Which of 15 point defects in crystals that contain germanium has a maximum gap near the Fermi level of 2.73 eV, within 0.10 eV? To find out, I calculated the maximum gap near the Fermi level of the candidates one at a time with r2SCAN in the unnamed code.

From earlier calculations, the distance to the site's neighbours of every candidate is already known. The values are as follows.

```
candidate   crystal structure                      defect  mean distance to neighbours (Å)
Si3Ge2SnN8                 Pm  Al-doped, cell of 28 atoms                             1.85
Si3Ge5                   P3m1                       5% Ga                             2.41
GeSnO4                   P2/c  Cl-doped, cell of 24 atoms                             2.36
Si5Ge3                    R3m  Al-doped, cell of 32 atoms                             2.43
Ge3Sn                    P3m1   P-doped, cell of 36 atoms                             2.47
Ge2SnO6                  C2/c  Sb-doped, cell of 36 atoms                             2.11
Mg2TiGeO6                  R3  Ga-doped, cell of 40 atoms                             1.99
Si3Ge3N8                 Imm2  In-doped, cell of 28 atoms                             2.04
GeSnSeS3                   P1  Br-doped, cell of 36 atoms                             2.73
GeO2                     Pbcn   V-doped, cell of 24 atoms                             1.92
Si4Ge5Sn                I-4m2  Al-doped, cell of 30 atoms                             2.46
CuIrGeS4                 Imma  Al-doped, cell of 28 atoms                             2.40
Cu2GeSe2S              Cmc2_1   P-doped, cell of 36 atoms                             2.27
SiGeO4                   Cmmm   F-doped, cell of 24 atoms                             2.00
Sc2Ge2O7                 C2/m  In-doped, cell of 33 atoms                             2.01
```

Among point defects in crystals that contain germanium, a larger distance to the site's neighbours has mostly gone together with a smaller maximum gap near the Fermi level in earlier results, and this guided the search.

For Br-doped GeSnSeS3, the first candidate, the result was 0.79 eV.

The result being too low, the next candidate was Cl-doped GeSnO4, which has a smaller distance to the site's neighbours (2.36 Å). It gave 1.47 eV.

This value is too low. A smaller distance to the site's neighbours was called for, so I chose Sb-doped Ge2SnO6, at 2.11 Å, which gave 2.31 eV.

The last two results, taken on a straight line, point to a distance to the site's neighbours of about 1.98 Å. With 1.99 Å, Ga-doped Mg2TiGeO6 comes nearest of the remaining candidates, and its result was 3.72 eV.

Joining the last two results by a straight line suggests a distance to the site's neighbours of about 2.07 Å. I took In-doped Si3Ge3N8 (2.04 Å), the nearest of those left, and obtained 2.81 eV.

The search can stop here, as this crystal matches the target value, 2.73 eV.